Which of 9 crystals of space group Imm2 has a longitudinal speed of sound of 4.1 km/s, within 0.1 km/s? The longitudinal speed of sound is calculated with Stillinger-Weber in LAMMPS 22 Jul 2025, one candidate at a time. Earlier calculations give the volume per atom of each candidate:

| candidate | volume per atom (Å³) |
|---|---|
| ZnCd2Te2Se | 29.9 |
| Zn4CdTeSe4 | 24.8 |
| Cd3SeS2 | 25.8 |
| Cd3Te2Se | 31.8 |
| Zn3SeS2 | 21.0 |
| Hg3SeS2 | 26.1 |
| Cd5Hg2Te6Se | 32.9 |
| Zn5Te4Se | 27.2 |
| Zn3Hg2Se5 | 24.8 |

The choice of candidate rests on a trend from earlier results for crystals of space group Imm2. Those with a larger volume per atom mostly show a lower longitudinal speed of sound.

1. For the first candidate, Cd3Te2Se, the result is 3.6 km/s.
2. The result is too low. With a smaller volume per atom of 29.9 Å³, ZnCd2Te2Se is next and gives 3.8 km/s.
3. From a straight line through the two latest results, the target lies at a volume per atom of roughly 27.0 Å³. We take Zn5Te4Se, with 27.2 Å³, and obtain 4.1 km/s.

This is the crystal sought. It was found after three runs.